### Which of the crystals that contain ruthenium has the wanted density of states near the Fermi level?

Which of 9 crystals that contain ruthenium has a density of states near the Fermi level of 0.348 states/eV per atom, to within 0.020 states/eV per atom? We calculate the density of states near the Fermi level for one candidate at a time, using PBEsol in FLEUR. The crystal structures used here had been relaxed beforehand with another method, r2SCAN.

The mean atomic mass is already known for every candidate and is listed in the table below.

```
candidate   structure  mean atomic mass (u)
RuSn2          I4/mcm                112.83
Ir3Ru3W2        P-6m2                155.94
ZrHf2RuN4        Pmmm                 75.66
Ni2RuSi6        P-3m1                 43.00
Al4Co2RhRu     I4/mmm                 53.72
TaRuW            Amm2                155.29
RuMo2Si6        P-3m1                 51.28
Ru3SiGe4         P3m1                 77.73
CoNiRuSi6        Imm2                 43.02
```

Among crystals that contain ruthenium, earlier results show that a higher mean atomic mass mostly goes with a higher density of states near the Fermi level. This trend helps us decide which candidate to try next. The first candidate is Ni2RuSi6, and its density of states near the Fermi level comes out as 0.242 states/eV per atom. That falls short, so we pick a candidate with a higher mean atomic mass, namely ZrHf2RuN4 (75.66 u), which yields 0.343 states/eV per atom. The result meets the condition, so this is the crystal sought, found after two runs.